# Finding a crystal with a target minimum direct gap among crystals that contain tellurium

We search among 15 crystals that contain tellurium for a crystal with a minimum direct gap of 2.090 eV, within 0.070 eV. We calculate the minimum direct gap for one candidate at a time with PBEsol in the unnamed plane-wave code.

For each candidate, the formation energy is known from earlier calculations, as the following table shows.

| candidate | formation energy (eV/atom) |
|---|---|
| Zn3CdTe4 (P6_3mc) | -0.39 |
| Mg2BeCd2Te5 (R3m) | -0.50 |
| Mg2AlAgTe4 (I-42m) | -0.55 |
| Pb3TeSe2 (C2/c) | -0.47 |
| Zn5Cd2Te6S (R3m) | -0.40 |
| Mg7PbTe2Se6 (Amm2) | -0.98 |
| Pb8Te4SeS3 (R-3m) | -0.45 |
| ZnBeTe2 (Pmc2_1) | -0.36 |
| Sc2Pb2Te5 (Cm) | -0.76 |
| AlAuTe2 (I-42d) | -0.23 |
| Zn6TeS5 (C2) | -0.73 |
| MgGe2TeO6 (Fm-3m) | -1.18 |
| Ge4Sn2Te3Se3 (Cm) | -0.21 |
| Mg3Te2Se (P3m1) | -0.93 |
| Cd2TeSe (R3m) | -0.46 |

The choice of candidates follows a trend seen in earlier results for crystals that contain tellurium. In these, a higher formation energy usually comes with a smaller minimum direct gap. For Zn3CdTe4, the first candidate, the calculation gives 1.055 eV. The result lies below the target, which points to Zn6TeS5 with its lower formation energy of -0.73 eV/atom. It yields 1.606 eV. From a straight line through the two most recent results, the target corresponds to a formation energy of about -1.03 eV/atom. The closest remaining crystal is Mg7PbTe2Se6 (-0.98 eV/atom), with a result of 1.957 eV. A linear estimate from the last two results places the target near a formation energy of -1.07 eV/atom. The nearest remaining candidate, MgGe2TeO6 with -1.18 eV/atom, yields 2.063 eV. The crystal thus meets the target of 2.090 eV, and no further candidate is needed.